The question here is at which biaxial strain in the (0001) plane the band gap of La2O3 (P-3m1) reaches 4.327 eV, within 0.008 eV, and calculations with r2SCAN in VASP 6.6.1 are used to answer it. At our disposal are runs at the settings -1.6, -0.8, 0, +0.8 and +1.6 % and at no others, and it is within this set that the answer has to be found.

The first run, at 0 %, gives 4.243 eV.

Being too low, this calls for a change of setting, but its direction cannot be told from one run. A second run at −0.8 % gives 4.302 eV.

Moving on in the same direction, as the last step did not go far enough, we reach −1.6 %, where the calculation gives 4.323 eV.

At −1.6 % the value of 4.323 eV is close enough to 4.327 eV, and the search is complete after three runs.